# Screening crystals of space group R-3 that contain tellurium for a target mean nearest-neighbour distance

Which of 12 crystals of space group R-3 that contain tellurium reaches a mean nearest-neighbour distance of 2.6209 Å, within 0.0300 Å? Candidates are calculated one after another with PBEsol in VASP. The candidates, with their known mean atomic mass:

```
candidate  mean atomic mass (u)
SbTe3H                    101.1
AsTe3H                     91.7
Mg6WTeO12                  32.5
PdPt3Te8                  142.7
Al6TeO12                   25.3
Rh3Te8                    120.9
Mo6SbTe8                  114.6
Bi2TeO6                    71.3
Sc2TeO6                    34.8
NdMo6Te8                  116.0
PTe3H                      83.0
WTeO6                      50.9
```

For crystals of space group R-3 that contain tellurium, earlier results link a higher mean atomic mass to a larger mean nearest-neighbour distance in most cases. This trend guides which candidate comes next.

First run: SbTe3H, giving 2.3909 Å. Rh3Te8 follows, chosen for its higher mean atomic mass of 120.9 u. Result: 2.6392 Å. With this result inside the tolerance, this crystal is the answer. The search ends.